This search runs through 9 crystals that contain ruthenium, one calculation at a time, until one has a net spin moment per atom of 0.39 μB, within 0.02 μB. All calculations use MS2 in VASP 6.6.1.

Here is the density of states near the Fermi level for each candidate, as found in earlier calculations.

| candidate | structure | DOS within 0.2 eV of the Fermi level (states/eV per atom) |
|---|---|---|
| CoRuSiGe | P4mm | 0.235 |
| GaNi2Ru | Heusler | 0.931 |
| BaRuO3 | cubic perovskite | 0.263 |
| SrRuS3 | cubic perovskite | 0.583 |
| TaRuPb2O6 | P4/mmm | 0.223 |
| CdNi2Ru | Heusler | 0.856 |
| Ba2NbRuO6 | P4/mmm | 0.204 |
| SrRuO3 | cubic perovskite | 0.223 |
| AgRu | P4/mmm | 0.975 |

In earlier results for crystals that contain ruthenium, the density of states near the Fermi level and the net spin moment per atom have mostly risen together, so that a higher density of states near the Fermi level meant a larger net spin moment per atom. The search follows this trend.

The calculation for Ba2NbRuO6, the first candidate, gives 0.11 μB. To bring the value up toward the target, we take SrRuS3, with a higher density of states near the Fermi level of 0.583 states/eV per atom. Its result is 0.49 μB. The last result lies above the target, which calls for a lower density of states near the Fermi level. The candidate BaRuO3, at 0.263 states/eV per atom, yields 0.40 μB. This is close enough to the target of 0.39 μB, so this crystal is the one the search was looking for, found after three runs.